# Which of the crystals that contain arsenic has the wanted minimum direct gap

Using r2SCAN in VASP, we calculate the minimum direct gap of candidates from a set of 12 crystals that contain arsenic, one at a time, until one lies within 0.10 eV of 2.66 eV. The table below lists the mean atomic mass of each candidate, which is already known.

| candidate | structure | mean atomic mass (u) |
|---|---|---|
| Mg2As2O7 | C2/m | 28.22 |
| Ga4AsP3 | P-4m2 | 55.84 |
| AgPbAsS3 | P2_1/c | 81.03 |
| BAs | zinc blende | 42.87 |
| Al2GaSbAs2 | I-4m2 | 65.88 |
| Al6As4PN | Pm | 42.21 |
| AlInSbAs | Pm | 84.62 |
| Ga4InAs5 | I-4m2 | 76.83 |
| Al7As3P4 | R3m | 38.40 |
| Sn2As2O7 | Fd-3m | 45.39 |
| Al2Ga3As5 | R3m | 63.77 |
| Ga4SbAs3 | P6_3mc | 78.18 |

Earlier results for crystals that contain arsenic show that those with a higher mean atomic mass mostly have a smaller minimum direct gap. We use this to guide the choice.

First we calculate Ga4SbAs3 and get 0.49 eV. To bring the result up, we choose Sn2As2O7, whose mean atomic mass of 45.39 u is lower. Its result is 2.71 eV. That matches the target within the tolerance, and the search ends with this crystal.